The task is to pick from 10 crystals that contain tin the one whose minimum direct gap comes within 0.040 eV of 3.663 eV. Calculations with TPSS in VASP are run for one candidate at a time. Before these calculations, the structures were relaxed with r2SCAN+rVV10, a different method. We begin with the mean atomic mass, already known for each candidate and collected in the table.

<table>
<tr><th>candidate</th><th>mean atomic mass (u)</th></tr>
<tr><td>TiSn2Se4S2 (P-3m1)</td><td>74</td></tr>
<tr><td>Ge2Sn2Se3S (Pm)</td><td>81</td></tr>
<tr><td>SnPbTe2 (Amm2)</td><td>145</td></tr>
<tr><td>PbSnS2 (Amm2)</td><td>98</td></tr>
<tr><td>SnAsBr (P3m1)</td><td>91</td></tr>
<tr><td>TaSn2BiO6 (Pmm2)</td><td>72</td></tr>
<tr><td>Sn2SeS (Pmn2_1)</td><td>87</td></tr>
<tr><td>SnPHO3 (Cc)</td><td>33</td></tr>
<tr><td>SnPBr (P3m1)</td><td>77</td></tr>
<tr><td>SnPbSe2 (Amm2)</td><td>121</td></tr>
</table>

For crystals that contain tin, earlier results indicate that mean atomic mass and minimum direct gap mostly run against each other. A higher mean atomic mass tends to mean a smaller value of minimum direct gap, and we let this steer the search.

Beginning with TiSn2Se4S2, we find 0.237 eV. The value lies below the target, so the next candidate should have a lower mean atomic mass. We take SnPHO3, with 33 u, and obtain 3.679 eV. With this result the search ends, since the crystal matches the target of 3.663 eV.